# Locating the biaxial strain in the (001) plane that yields a desired mean nearest-neighbour distance for TaMnAlRu (F-43m)

The aim is a mean nearest-neighbour distance of 2.619 Å (tolerance 0.001 Å) for TaMnAlRu (F-43m), to be reached by varying the biaxial strain in the (001) plane. Calculations use vdW-DF-cx in VASP 6.6.1. No setting other than -1.5, -1, -0.5 and 0 % can be sampled.

Starting from -0.5 %, the calculation gives 2.615 Å. The value obtained so far is too low. It is known that stretching a crystal usually moves its atoms apart, so the search moves to 0 % and obtains 2.619 Å. The search is complete after two runs, since this value matches the target within the tolerance.